The task is to find, among 11 crystals that contain chromium, one whose maximum zone-centre phonon frequency without LO shift equals 972 cm⁻¹ to within 30 cm⁻¹. Candidates are calculated one after another with PBEsol, using Quantum ESPRESSO.

For each candidate, the mean atomic mass is available in advance, as shown here.

```
candidate  structure  mean atomic mass (u)
MnCr2S4       spinel                 41.02
CrMoN2         P-3m1                 43.99
CrSi2         P6_222                 36.06
MgCrO4      I4_1/amd                 23.38
NbCrN2        P4/mmm                 43.23
CrPdSb2        P-3m1                100.48
SrCrO4      I4_1/amd                 33.94
CaCrO4      I4_1/amd                 26.01
ZnCrFeCo       F-43m                 58.04
CrC          WC type                 32.00
TiCrN2        P4/mmm                 31.97
```

Earlier results for crystals that contain chromium show that those with a higher mean atomic mass mostly have a lower maximum zone-centre phonon frequency without LO shift, and this guides the choice among the candidates. For SrCrO4, the first crystal examined, the result is 925 cm⁻¹. The last result lies below the target, which points to a crystal with a lower mean atomic mass. TiCrN2, at 31.97 u, produces 548 cm⁻¹. With TiCrN2, the value moved in the wrong direction, a reminder that the mean atomic mass is only a rough guide. The search proceeds. With the value below the target, MgCrO4 is chosen for its lower mean atomic mass of 23.38 u. Its result is 958 cm⁻¹. The result identifies this crystal as the one sought, which concludes the search.